Target: a volume per atom of 28.94 Å³ for Hg2TeS (P-4m2), within 0.02 Å³, reached by adjusting the biaxial strain in the (001) plane. Each run is a Stillinger-Weber calculation in LAMMPS 22 Jul 2025. The available settings are limited to -1, -0.5, 0, +0.5 and +1 %.

The first run is made at 0 %. Result: 29.09 Å³. So far the result is too high. It is known that stretching a crystal usually gives it more volume. The next setting was therefore −0.5 %, which gave 28.98 Å³. The last change moved toward the target without reaching it. At −1 %, further along, 28.87 Å³ is obtained. No available setting satisfies the tolerance. −1 % and −0.5 % are neighbours whose results enclose 28.94 Å³, but neither is close enough. −0.5 % is the closest, with 28.98 Å³. Linear interpolation between them gives about −0.68 %.